**Searching films with (11-20) faces for a wanted surface energy**

We have 15 films with (11-20) faces. We want one with a surface energy of 1.15 J/m², give or take 0.03 J/m². Each candidate is calculated separately with PBEsol in VASP 6.6.1. The table below lists the mean nearest-neighbour distance for each candidate. These values come from earlier calculations.

| candidate | crystal structure | film | mean nearest-neighbour distance (Å) |
|---|---|---|---|
| CaSi2(11-20) | CdI2 type | 9.7 Å | 2.609 |
| YCuO2(11-20) | R-3m | 5.3 Å | 1.891 |
| AlGa2SbP2(11-20) | P3m1 | 6.0 Å | 2.394 |
| LiNbO3(11-20) | R3c | 7.7 Å | 1.883 |
| AlGaIn3P5(11-20) | R3m | 4.0 Å | 2.374 |
| TiSiC2(11-20) | P3m1 | 9.7 Å | 1.880 |
| La2O3(11-20) | P-3m1 | 9.8 Å | 2.321 |
| HgSe(11-20) | wurtzite | 10.9 Å | 2.615 |
| Sn2SeS(11-20) | R-3m | 6.2 Å | 2.793 |
| Sb(11-20) | R-3m | 8.7 Å | 2.874 |
| AlGa3InP5(11-20) | R3m | 3.9 Å | 2.309 |
| CdAu(11-20) | R-3m | 10.5 Å | 2.840 |
| Mg2SeS(11-20) | R-3m | 7.5 Å | 2.483 |
| Mg3TeSeS(11-20) | P3m1 | 8.5 Å | 2.499 |
| CeTiS2(11-20) | R-3m | 5.6 Å | 2.474 |

For films with (11-20) faces, a larger mean nearest-neighbour distance mostly goes with a lower surface energy. That is what earlier results show. So it guides which candidate we pick.

1. The first candidate is Mg2SeS(11-20). Its surface energy comes out at 0.84 J/m².
2. Too low. We move to AlGa3InP5(11-20), whose mean nearest-neighbour distance is smaller at 2.309 Å. That gives 0.66 J/m².
3. The rule of thumb fails for AlGa3InP5(11-20). Its result is further from the target. The mean nearest-neighbour distance is only part of the picture. We fell short. So we pick YCuO2(11-20), which has a smaller mean nearest-neighbour distance of 1.891 Å. The result is 1.13 J/m².

This is close enough to 1.15 J/m². So this crystal is the one we wanted.